To find which of 9 crystals of space group I-42d has a lattice parameter a of 5.42 Å within 0.03 Å, calculations with PBEsol+D3(BJ) in SIESTA were carried out candidate by candidate.

The mean atomic mass of each candidate is already known and is listed below.

```
candidate  mean atomic mass (u)
MgHgS2                    72.25
GaCuTe2                   97.12
MgSiP2                    28.58
GaCuSe2                   72.80
ZnGeP2                    49.99
GaCuS2                    49.35
MgGeAs2                   61.69
MgHgTe2                  120.02
SiS2                      30.74
```

Earlier results for crystals of space group I-42d show that those with a higher mean atomic mass mostly have a larger lattice parameter a. This relation was used to guide the choice of candidates.

1. A value of 6.39 Å was obtained for the first candidate, MgHgTe2.
2. The target having been exceeded, ZnGeP2 was chosen for its lower mean atomic mass of 49.99 u. Its calculation gave 5.42 Å.

This crystal was therefore identified as the one sought, after two runs.